## Matching a required maximum zone-centre phonon frequency without LO shift within crystals that contain iridium

Which of 10 crystals that contain iridium has a maximum zone-centre phonon frequency without LO shift of 154 cm⁻¹, within 20 cm⁻¹? We calculate the maximum zone-centre phonon frequency without LO shift one candidate at a time with PBE in VASP. For each candidate, the volume per atom is known from earlier calculations and is listed below.

\begin{tabular}{lrr}
\hline
candidate & structure & volume per atom (Å³) \\
\hline
NiCuIr2 & I4/mmm & 13.070 \\
CrIr3 & Cu3Au type & 13.940 \\
IrRuSi2 & P4/mmm & 13.125 \\
PtIrO4 & P-42\_1m & 11.135 \\
TaIrO4 & Cmmm & 11.584 \\
Mn3Ir & P6\_3/mmc & 11.677 \\
AlCoCuIr & F-43m & 12.695 \\
PtIrWMo & Pmm2 & 15.237 \\
LaNiIrAs2 & P4/nmm & 18.440 \\
IrTe2 & CdI2 type & 25.355 \\
\hline
\end{tabular}

Prior data on crystals that contain iridium link a larger volume per atom with a lower maximum zone-centre phonon frequency without LO shift in most cases. This relation directs the search.

1. The search begins with AlCoCuIr. Its calculated maximum zone-centre phonon frequency without LO shift is 316 cm⁻¹.
2. Too high: the next candidate needs a larger volume per atom. PtIrWMo, at 15.237 Å³, yields 229 cm⁻¹.
3. The last two results, joined by a straight line, point to a volume per atom of roughly 17.428 Å³. LaNiIrAs2, with 18.440 Å³, is nearest among those left and returns 250 cm⁻¹.
4. Contrary to the expected trend, LaNiIrAs2 moves the result away from the target. The volume per atom is clearly not the whole story. Since the value lies above the target, we choose IrTe2, a crystal with a larger volume per atom (25.355 Å³). It returns 164 cm⁻¹.

This crystal meets the target of 154 cm⁻¹ within the tolerance, so the search stops here.